### Finding the biaxial strain in the plane normal to [001] that gives BN (wurtzite) the wanted pressure

Task: find the biaxial strain in the plane normal to [001] at which the pressure of BN (wurtzite) reaches -18 GPa, within 1 GPa. We answer this with PBE calculations in the unnamed plane-wave code. The available settings are +0.6, +1.2, +2.4 and +3 %. No other values can be used.

Run 1 is at +2.4 %. We get -15 GPa.

The current value is too high. Because stretching a crystal lowers the pressure in it, the next setting is +3 %. This run gives -18 GPa.

That meets the target of -18 GPa. No more runs are needed.